Which of 11 films that contain thorium has a surface energy of 1.484 J/m², within 0.040 J/m²? The surface energy is calculated with PET-OMat-S in UPET 0.3.1 for one candidate at a time. The mean nearest-neighbour distance of each candidate is known from earlier calculations and is listed below.

| candidate | crystal structure | film | mean nearest-neighbour distance (Å) |
|---|---|---|---|
| ThB12(001) | Fm-3m | 11.3 Å | 1.786 |
| ThInNi(10-10) | P-62m | 12.5 Å | 2.798 |
| Th3Na(111) | Cu3Au type | 14.3 Å | 3.462 |
| ThCd2(11-20) | P6/mmm | 10.0 Å | 3.085 |
| ThAu2Si2(100) | I4/mmm | 8.6 Å | 2.610 |
| ThGaRh(10-10) | P-62m | 6.1 Å | 2.707 |
| ThRu2Ge2(100) | I4/mmm | 8.5 Å | 2.579 |
| Th2CoN3(100) | Immm | 7.0 Å | 2.091 |
| Th3Ge2(101) | P4/mbm | 5.5 Å | 2.885 |
| ThPd2Si2(100) | I4/mmm | 6.3 Å | 2.562 |
| ThHg2(11-20) | P6_3/mmc | 4.8 Å | 3.255 |

Earlier results for films that contain thorium show that those with a larger mean nearest-neighbour distance mostly have a lower surface energy, which guides the choice among these candidates.

First comes ThInNi(10-10), with a surface energy of 1.236 J/m². Next, because the value is too low, comes ThAu2Si2(100), whose mean nearest-neighbour distance of 2.610 Å is smaller. Its result is 1.082 J/m². Contrary to the rule of thumb, ThAu2Si2(100) moved the result away from the target. The mean nearest-neighbour distance therefore does not decide everything, and the search continues. Since the result is too low, the next candidate has a smaller mean nearest-neighbour distance. This is ThPd2Si2(100), at 2.562 Å, and it gives 1.478 J/m². The crystal thus meets the target within the tolerance, and the search ended.